## Screening of crystals that contain rhodium for a target volume per atom

Which of 10 crystals that contain rhodium has a volume per atom of 13.23 Å³, within 0.30 Å³, is determined by calculating the volume per atom for one candidate at a time with PBEsol in GPAW.

Each candidate is listed below with its known mean atomic mass.

| candidate | structure | mean atomic mass (u) |
|---|---|---|
| PtRhMo2 | Pmm2 | 122 |
| Al3NiCuRh | Amm2 | 51 |
| AlRh3 | P-6m2 | 84 |
| BaRh2Ge2 | I4/mmm | 98 |
| RhGe | zinc blende | 88 |
| MnRh2Si | Heusler | 72 |
| CeIn3Cd2Rh | P-4m2 | 116 |
| Ni2RhMo | P3m1 | 79 |
| Al3CuPtRh | Pmmm | 74 |
| Al2RhIr | P4/mmm | 87 |

For crystals that contain rhodium, earlier results indicate that the volume per atom is mostly larger where the mean atomic mass is higher. Candidates are chosen accordingly. Calculation of the first candidate, BaRh2Ge2, yields 20.61 Å³. As the last value lies above the target, MnRh2Si, with a lower mean atomic mass of 72 u, follows. It yields 13.06 Å³. The crystal sought is thereby found, and no further candidates are examined.